**Target maximum zone-centre phonon frequency without LO shift in crystals of space group Imm2: a candidate search**

For 9 crystals of space group Imm2, the aim is to find one with a maximum zone-centre phonon frequency without LO shift of 537 cm⁻¹ (tolerance 10 cm⁻¹). The maximum zone-centre phonon frequency without LO shift was obtained one candidate at a time, using MACE-MPA-0 in MACE. Values of mean nearest-neighbour distance known from earlier calculations are listed below for each candidate:

| candidate | mean nearest-neighbour distance (Å) |
|---|---|
| YScAlN3 | 2.16 |
| TiNbVN3 | 2.09 |
| YScInN3 | 2.31 |
| GeSn2Pb3 | 2.81 |
| Al2CoPt | 2.52 |
| Zn7SeS6 | 2.37 |
| YScGaN3 | 2.21 |
| GePb3C2 | 2.38 |
| MnCrTe2 | 2.83 |

The choice was guided by a trend seen in earlier results for crystals of space group Imm2: a larger mean nearest-neighbour distance mostly comes with a lower maximum zone-centre phonon frequency without LO shift.

1. The first candidate is GePb3C2, for which a maximum zone-centre phonon frequency without LO shift of 401 cm⁻¹ is obtained.
2. The value is too low. A candidate with a smaller mean nearest-neighbour distance, YScAlN3 at 2.16 Å, was calculated next and yields 587 cm⁻¹.
3. A straight line through the last two results puts the target at a mean nearest-neighbour distance of about 2.22 Å. Of the remaining candidates, YScGaN3 comes nearest (2.21 Å), and it gives 546 cm⁻¹.

This is therefore the crystal that was being looked for, with the target of 537 cm⁻¹ met within tolerance.